To find the share of Se replaced by S at which the band gap of Al2TeSe (single layer) comes to 2.14 eV (within 0.02 eV), I did a series of HSEsol calculations with VASP. For the geometries, I used structures relaxed with r2SCAN. The setup allows runs at 0, 33.3, 66.7 and 100 %, but not at any other setting.

At 100 %, the first result was 1.80 eV.

After the first result came back too low at an end of the range, the search could only go one way. 66.7 % was next in line and returned 1.97 eV.

A linear estimate from the last two runs gives about 33 %. Running at 33.3 %, the nearest setting available, gave 2.14 eV.

This lands close enough to the target of 2.14 eV, and the search ended after three runs.